For Ce3In (Cu3Au type), at which biaxial strain in the (110) plane does the net spin moment per atom come to 0.47 μB within 0.01 μB? This is settled by PBEsol calculations in VASP. We can run at -0.75, 0, +0.75 and +1.5 % and at no other settings.

The first run, at 0 %, gives 0.51 μB. Too high so far. A second run at +1.5 % is needed to see which way to move. Result: 0.59 μB. On a straight line through the last two results, the target would lie at about -0.75 %. The nearest setting to hand is -0.75 %. It gives 0.47 μB. Inside the tolerance, so no further runs are needed. Three runs in all.